The search covers 11 crystals that contain aluminium. For each candidate, CP2K calculates the formation energy with PBE. The target is -0.325 eV/atom, with a tolerance of 0.020 eV/atom. Earlier calculations give the mean nearest-neighbour distance for every candidate. They are listed below.

```
candidate    structure  mean nearest-neighbour distance (Å)
Al2GaInSb4        Pmm2                                 2.72
Al8Sb4As3P       I-4m2                                 2.54
Al3Ir             C2/m                                 2.62
AlIn3P4          P-43m                                 2.47
HfAl              Cmcm                                 2.76
AlGaIn2P4           Cm                                 2.44
Al2GaInN4           Cm                                 1.94
AlWN2            P-3m1                                 2.07
Zr4AlPb          P-6m2                                 2.92
Al2SbAs           C222                                 2.55
Ti3NbAl6Ni2       P2/m                                 2.58
```

The choice of candidates is guided by earlier results for crystals that contain aluminium. In these, the formation energy is mostly higher when the mean nearest-neighbour distance is larger.

The search starts with AlGaIn2P4. The result is -0.396 eV/atom. The value falls short of the target. A crystal with a larger mean nearest-neighbour distance is chosen next: Al2SbAs, at 2.55 Å. It gives -0.330 eV/atom. Its result matches the target of -0.325 eV/atom within the tolerance. This crystal is the one sought.